### Matching a target minimum direct gap within a set of crystals of space group R-3m

A search is made among 8 crystals of space group R-3m for a minimum direct gap of 1.9 eV, within 0.1 eV. One candidate at a time is calculated, with HSE06+D3(BJ) in VASP. Prior to these calculations, all structures had been relaxed with r2SCAN+D3(BJ). Known in advance for all candidates is the mean atomic mass, given in the following table.

```json
[
  {"candidate": "MgTe", "mean atomic mass (u)": 75.95},
  {"candidate": "As4S3", "mean atomic mass (u)": 56.55},
  {"candidate": "ZrO2", "mean atomic mass (u)": 41.07},
  {"candidate": "BSe", "mean atomic mass (u)": 44.89},
  {"candidate": "Sn3TeSe8", "mean atomic mass (u)": 92.96},
  {"candidate": "BTe", "mean atomic mass (u)": 69.20},
  {"candidate": "BS", "mean atomic mass (u)": 21.44},
  {"candidate": "AlTe", "mean atomic mass (u)": 77.29}
]
```

Earlier results for crystals of space group R-3m show that those with a higher mean atomic mass mostly have a smaller minimum direct gap. This was used to guide the choice.

First candidate: ZrO2. Result: 5.7 eV.

The result is too high, so a crystal with a higher mean atomic mass is taken next: Sn3TeSe8, with 92.96 u. It gives 1.2 eV.

The last two results, joined by a straight line, point to a mean atomic mass of about 84.89 u. Nearest among those left is AlTe (77.29 u), which gives 2.2 eV.

The search is closed with no result. The results and the guiding rule place the mean atomic mass of the wanted crystal between 77.29 u and 92.96 u. None of the candidates not yet tried has a mean atomic mass in that range. The closest was AlTe, with 2.2 eV.